### Selection among crystals of the CsCl type by mean nearest-neighbour distance

A crystal with a mean nearest-neighbour distance of 2.88 Å within 0.02 Å is sought among 10 crystals of the CsCl type. The calculations, performed one candidate at a time, employ SevenNet-l3i5 in SevenNet 0.13.0.

The following table gives the known mean atomic mass for all candidates.

| candidate | mean atomic mass (u) |
|---|---|
| NiGe | 66 |
| TiRu | 74 |
| NiB | 35 |
| MgNi | 41 |
| MnAl | 41 |
| ScPt | 120 |
| NiSi | 43 |
| FeW | 120 |
| MgAu | 111 |
| NiSn | 89 |

Earlier results for crystals of the CsCl type show that those with a higher mean atomic mass mostly also have a larger mean nearest-neighbour distance. This tendency guides the choice of candidates.

Calculation of the mean nearest-neighbour distance of NiGe, the first candidate, gives 2.56 Å.

The result being too low, the search proceeds to ScPt, whose mean atomic mass of 120 u is higher. It returns 2.86 Å.

Accordingly, this is the crystal in question, and the search ends here.